Target: a mean nearest-neighbour distance of 2.8272 Å for GeTe (R3m), within 0.0009 Å, to be reached by adjusting the biaxial strain in the (11-20) plane. Runs use PBEsol in GPAW. Possible settings: -1.5, -1, -0.5 and 0 % only.

Run one is at -1.5 % and gives 2.8084 Å. Next run: -1 %, chosen because the value is too low and stretching a crystal usually moves its atoms apart. It gives 2.8153 Å. The last two runs give a linear estimate of about -0.14 %. Nearest available: 0 %, with 2.8272 Å. This is within the tolerance, so the search ends.